## Data for BaTe (rock salt): minimum direct gap against thickness of a film with (110) faces

For BaTe (rock salt), the thickness of a film with (110) faces is to be found at which the minimum direct gap equals 2.4 eV to within 0.1 eV. The question is answered by calculations with HSEsol, using VASP 6.6.1. The geometries were taken from an earlier relaxation with PBEsol. No settings other than 4.9, 9.8, 14.7 and 19.7 Å were considered in the calculations.

The search is started at 14.7 Å, where 2.0 eV is obtained. The result lies below the target. To find the direction, a second run is performed at 4.9 Å, which yields 3.1 eV. The target lies between the results at 4.9 Å and 14.7 Å, so 9.8 Å, which lies between them, is taken next. It gives 2.4 eV. The target is met: 9.8 Å gives 2.4 eV, after three runs in total.